I wanted to find the strain along [0001] under uniaxial stress at which Ti2NbN3 (P-3m1) has a volume per atom of 10.43 Å³ (tolerance 0.01 Å³), so I ran VASP with BLYP at several settings. Of all the settings, only -1.5, -0.75, 0, +0.75 and +1.5 % are open to me for runs.

The first calculation was at 0 %. It came out at 10.37 Å³. The last result was too low, and since stretching a crystal usually gives it more volume, +0.75 % was the sensible next setting. That run gave 10.40 Å³.

A linear estimate from the two latest runs gives about +1.50 %. The nearest available setting is +1.5 %, and there the result was 10.43 Å³. This meets the target of 10.43 Å³ within the tolerance, and I ended the search after three runs.